Searching point defects in crystals that contain selenium for a chosen change in volume per atom

Which of 12 point defects in crystals that contain selenium has a change in volume per atom of −1.36 %, within 0.20 %? We calculate the change in volume per atom with rev-vdW-DF2 in Quantum ESPRESSO, one candidate at a time. From earlier calculations, the candidates have the following values of distance to the site's neighbours.

| candidate | crystal structure | defect | mean distance to neighbours (Å) |
|---|---|---|---|
| GeSb2Se4 | R3m | 25% I | 3.4359 |
| MoSeS | P-3m1 | Sb-doped, cell of 36 atoms | 2.7737 |
| W3MoSe8 | P-6m2 | Sb-doped, cell of 36 atoms | 2.7483 |
| SiSe2 | Ibam | 25% Al, +1% biaxial strain in the (100) plane | 2.4010 |
| MoTeSe | P-6m2 | 25% As, −0.75% biaxial strain in the (0001) plane | 2.5641 |
| GeSnSe2 | Pmn2_1 | 25% Bi | 2.8836 |
| Ga2TeSe | P6_3mc | Bi-doped, +0.8% biaxial strain in the (0001) plane, cell of 32 atoms | 2.7185 |
| WMoTe2Se2 | P3m1 | Nb-doped, cell of 24 atoms | 2.6719 |
| WMoSe2S2 | P3m1 | Sc-doped, cell of 24 atoms | 2.5513 |
| NbWMo2Se8 | P-6m2 | As-doped, cell of 36 atoms | 2.5545 |
| W2Se3S | P3m1 | 16.7% As | 2.6217 |
| PtSeS | P3m1 | 25% P | 2.3981 |

In earlier results for point defects in crystals that contain selenium, the distance to the site's neighbours and the change in volume per atom mostly rise together, so a larger distance to the site's neighbours points to a larger change in volume per atom. This guides the choice.

1. The search starts with SiSe2 with 25% Al, which gives −4.19 %.
2. The value lies below the target. We therefore choose a crystal with a larger distance to the site's neighbours, namely Nb-doped WMoTe2Se2 (2.6719 Å), which gives 0.34 %.
3. The linear estimate from the last two results is a distance to the site's neighbours of about 2.5702 Å. The closest remaining candidate is MoTeSe with 25% As, with 2.5641 Å, and it yields −1.44 %.

Since this is close enough to −1.36 %, we have found the crystal and stop here after three runs.